To find which of 8 films with (010) faces that contain molybdenum has a work function of 4.702 eV within 0.020 eV, I calculated the work function for one candidate at a time with PBEsol in VASP 6.6.1. For each candidate, the mean nearest-neighbour distance is known from earlier work. The table lists them.

| candidate | crystal structure | film | mean nearest-neighbour distance (Å) |
|---|---|---|---|
| WMo3(010) | Cmmm | 4.4 Å | 2.548 |
| ZrMoP2(010) | Imm2 | 5.1 Å | 2.435 |
| W3MoSi8(010) | Cmmm | 7.8 Å | 2.535 |
| Ta3Mo2(010) | Fmmm | 6.9 Å | 2.725 |
| HfMoAs4(010) | Cm | 5.0 Å | 2.536 |
| ZrIr2MoSi2(010) | Pmc2_1 | 21.7 Å | 2.468 |
| NbW2MoSi8(010) | Cmmm | 4.0 Å | 2.486 |
| WMo2(010) | Fmmm | 6.7 Å | 2.657 |

What helps in picking candidates is that, for films with (010) faces that contain molybdenum, earlier results mostly pair a larger mean nearest-neighbour distance with a larger work function.

Starting with W3MoSi8(010), the result is 4.528 eV. We are below the target, so I chose WMo3(010), which has a larger mean nearest-neighbour distance (2.548 Å). The calculation gives 4.542 eV. To bring the value up, the next candidate needs a larger mean nearest-neighbour distance. That is WMo2(010), with 2.657 Å, which gives 4.859 eV. Here is where things stand after three runs: no match. The rule we searched by, together with what the runs gave, puts the mean nearest-neighbour distance of the wanted crystal somewhere from 2.548 Å to 2.657 Å. None of the remaining untried candidates sits in that range. Of everything computed, WMo2(010) came nearest, with 4.859 eV.